For Si7Ge3Sn2 (Cm), the strain along [001] under uniaxial stress is varied until the mean nearest-neighbour distance reaches 2.468 Å within 0.001 Å. All runs use GFN1-xTB in tblite 0.8.0. The set of permitted settings is limited to -1.5, 0, +1.5 and +3 %.

Starting at 0 %, the run returns 2.461 Å.

It is known that stretching a crystal usually moves its atoms apart. As the value so far is too low, +3 % is the appropriate next setting. It yields 2.473 Å.

The last two runs define a straight line that meets the target at about +1.8 %. The nearest possible setting, +1.5 %, yields 2.468 Å.

This value is close enough to the target, and the search stops here.

For reference, the runs described above appear below in the order of execution.

```json
[
  {"strain (%)": 0, "mean nearest-neighbour distance (Å)": 2.461},
  {"strain (%)": 3, "mean nearest-neighbour distance (Å)": 2.473},
  {"strain (%)": 1.5, "mean nearest-neighbour distance (Å)": 2.468}
]
```